I looked for the biaxial strain in its plane that brings the electron affinity of NbReMo2S8 (single layer) to 4.700 eV, within 0.020 eV, using RPBE in Quantum ESPRESSO and trying one setting after another. For the structures, I took the ones previously relaxed with PBEsol. I should add that I can only run the calculations at 0, +1, +2 and +3 % and at nothing in between.

I started at 0 % and got 4.306 eV. Since the starting run sat at the extreme end of the range and its result was already too low, the search could only move the other way. I tried +1 % next and got 4.418 eV. On a straight line through the previous two points the target falls at about +3.5 %. Taking the nearest setting, +3 %, gave 4.691 eV. Since this lies within the tolerance, the search was complete after three runs.